Which of 12 crystals of space group P-3m1 attains a Young's modulus of 111 GPa, within a tolerance of 20 GPa? Candidates are calculated in turn, at the PBEsol level in VASP. From earlier work, the mean nearest-neighbour distance is available for each of the candidates, and is collected in the following table.

| candidate | mean nearest-neighbour distance (Å) |
|---|---|
| CdPb2Te3 | 3.12 |
| Cs2MgCdBr6 | 2.91 |
| ZnPb2Te2S | 2.91 |
| ScGa2InO6 | 1.98 |
| Al3Co2Rh | 2.46 |
| Y2SO2 | 2.37 |
| Hf2TiN3 | 2.19 |
| GaIn2P3 | 2.64 |
| VMoC2 | 2.13 |
| Mg4ZnSnO6 | 2.15 |
| BeAl2Rh3 | 2.49 |
| Pb6SeS5 | 2.96 |

Among crystals of space group P-3m1, a larger mean nearest-neighbour distance has generally gone together with a lower Young's modulus in earlier results. The search makes use of this. First in line is ScGa2InO6, with a calculated Young's modulus of 213 GPa. This is too high, so a crystal with a larger mean nearest-neighbour distance is taken next: Hf2TiN3, whose mean nearest-neighbour distance is 2.19 Å. It gives 444 GPa. That Hf2TiN3 moves the result away from the target indicates that the mean nearest-neighbour distance is only a partial guide. The search is continued. To lower the result, a candidate with a larger mean nearest-neighbour distance is needed, and Pb6SeS5 (2.96 Å) is calculated next, giving 82 GPa. The next candidate, ZnPb2Te2S, has a smaller mean nearest-neighbour distance, namely 2.91 Å, since the last result was too low. Its value is 48 GPa. Against expectation, ZnPb2Te2S lies further from the target than before, which shows that the mean nearest-neighbour distance alone does not decide the outcome. We proceed with the search. As the result falls short of the target, the next candidate should have a smaller mean nearest-neighbour distance. GaIn2P3, with 2.64 Å, yields 99 GPa. The target of 111 GPa is matched to within the tolerance, and the search among the crystals stops here.